For CdHgTeS (P4/mmm), the aim is a mean nearest-neighbour distance of 2.845 Å within 0.002 Å. The pressure is varied, and each setting is calculated with r2SCAN in the unnamed code. The calculations are restricted to the following settings: 0, 1.5, 3 and 4.5 GPa.

At 0 GPa, the starting point, the result is 2.877 Å. With the value too high, the choice of the next setting follows from the fact that pressure usually brings the atoms closer together. Accordingly, 1.5 GPa is tried next, and it yields 2.860 Å. Drawing a straight line through the two most recent points gives roughly 2.8 GPa for the target. The closest setting we can use is 3 GPa, and it yields 2.844 Å. This lies within the tolerance, which completes the search.